The strain normal to the plane of WMo3S8 (Pmm2) should come to 1.027 %, within 0.100 %. The biaxial strain in the (010) plane that achieves this is sought with PET-OMat-S+D3(BJ) in UPET 0.3.1. Runs are possible only at -2.4, -1.2, +1.2 and +2.4 %.

Run one: +1.2 %, giving −0.487 %. So far the result is too low, and a crystal that is stretched in a plane usually gets thinner across it. That points to −1.2 %, which gives 0.456 %. By a linear estimate, the target lies near −2.7 %. The next run uses the nearest setting, −2.4 %, and returns 0.988 %. This lies within the tolerance. Done in three runs.